The search is for a crystal among 11 crystals of space group Cm whose effective hole mass is 0.51 mₑ, within 0.04 mₑ. Candidates are calculated one at a time with PBE in VASP. For each candidate the band gap is already known from earlier work of this kind and appears in the table that follows.

| candidate | band gap (eV) |
|---|---|
| MnZnCd2Se4 | 0.336 |
| HfCdO3 | 2.050 |
| Al2Ga6As7P | 0.606 |
| Sc5GaN6 | 1.019 |
| Al2In3BP6 | 0.563 |
| MgSn5O6 | 1.180 |
| La4S5O | 2.156 |
| ScIn3N4 | 0.658 |
| Mg2ZnCdSe4 | 1.508 |
| Mg5CdTe3Se2S | 1.386 |
| Al5InSb5As | 0.504 |

Previous results for crystals of space group Cm show band gap and effective hole mass rising mostly together, those with a larger band gap having a larger effective hole mass. This guides the selection.

The calculation for the first candidate, Al5InSb5As, yields 0.13 mₑ.

Since the value is too low, Sc5GaN6 is chosen next for its larger band gap of 1.019 eV. It yields 0.38 mₑ.

A straight line through the last two results suggests a band gap near 1.287 eV. Mg5CdTe3Se2S, at 1.386 eV, is the nearest remaining candidate and yields 0.54 mₑ.

The value matches 0.51 mₑ within the tolerance, so this is the crystal sought.